**Finding the biaxial strain in the (100) plane that gives Ti2N2O (Cmc2_1) the wanted volume per atom**

For Ti2N2O (Cmc2_1), I want to know at which biaxial strain in the (100) plane the volume per atom equals 16.26 Å³ to within 0.03 Å³. I run VASP with r2SCAN at a series of settings to find out. I have set up calculations at -3, -2, -1 and 0 % only. Settings between these values are not possible.

My first calculation was at 0 %. The result is 16.43 Å³. The value so far was too high. Since stretching a crystal usually gives it more volume, I moved to -1 %, on the side this points to, and obtained 16.25 Å³. This result lies within the tolerance, and I ended the search at this point. Interpolated between my runs, a value of exactly 16.26 Å³ corresponds to roughly -0.94 %.